## Data on ZrTiSi2 (P2_1/m): biaxial strain in the (100) plane and the resulting density

This section records a search for the biaxial strain in the (100) plane that brings the density of ZrTiSi2 (P2_1/m) to 5.064 g/cm³, with a tolerance of 0.020 g/cm³. All runs use PBEsol in GPAW 26.7.0. Calculations are available only at the following settings: -4.5, -3, -1.5 and 0 %.

The search begins at -4.5 %, which gives 5.416 g/cm³. Because stretching a crystal usually lowers its density, a value that is too high points the search towards -1.5 %, where the result is 5.183 g/cm³. A linear estimate from the last two runs puts the target at about 0.0 %. The closest setting available is 0 %, and it gives 5.069 g/cm³. That is close enough to 5.064 g/cm³, and no further runs are made. In total three runs were needed.